Which of 14 films with (11-20) faces has an ionisation energy of 5.3 eV, within 0.1 eV? To answer this, candidates are calculated one after another using PBE in the unnamed code. Earlier calculations give the following values of band gap for the candidates.

| candidate | crystal structure | film | band gap (eV) |
|---|---|---|---|
| Zn3CdO4(11-20) | P3m1 | 8.4 Å | 0.969 |
| CdHgSeS(11-20) | P3m1 | 4.3 Å | 1.799 |
| ZnCdTe2(11-20) | P3m1 | 6.8 Å | 1.908 |
| In5As4N(11-20) | R3m | 8.5 Å | 0.603 |
| CuScO2(11-20) | P6_3/mmc | 6.5 Å | 2.287 |
| Al4SiC2(11-20) | R-3m | 7.1 Å | 0.297 |
| LuGaO3(11-20) | R3c | 10.8 Å | 2.605 |
| SnPb4Te2Se3(11-20) | R3m | 8.9 Å | 0.972 |
| CaClF(11-20) | P6_3/mmc | 9.8 Å | 4.951 |
| In2CS(11-20) | R3m | 5.8 Å | 0.390 |
| In3AsP2(11-20) | P3m1 | 4.3 Å | 1.731 |
| AlInP2(11-20) | R3m | 16.2 Å | 1.261 |
| Al2CS(11-20) | R3m | 8.7 Å | 0.625 |
| GaIn3As4(11-20) | R3m | 4.3 Å | 1.513 |

Previous results show a tendency, within films with (11-20) faces, for a larger band gap to go with a higher ionisation energy. This informs the order in which candidates are examined.

A first calculation, for SnPb4Te2Se3(11-20), returns 4.7 eV. Since the result is below the target, ZnCdTe2(11-20) is chosen next for its larger band gap of 1.908 eV. Its result is 5.5 eV. Linear estimate from the last two results: band gap about 1.674 eV. Closest remaining candidate: In3AsP2(11-20), at 1.731 eV. Result: 5.3 eV. At 5.3 eV, In3AsP2(11-20) satisfies the target of 5.3 eV, so the search is complete after three runs.